Question: at which pressure does the density of LiZn (R-3m) reach 4.466 g/cm³, within 0.020 g/cm³? Calculations with AM05 in SIESTA answer it. Runs are available only at 0, 1.5, 3 and 6 GPa.

First run: 6 GPa, giving 4.795 g/cm³. So far the value is too high. The search moves to 1.5 GPa because pressure raises the density. Result: 4.474 g/cm³. This is within the tolerance. The search ends.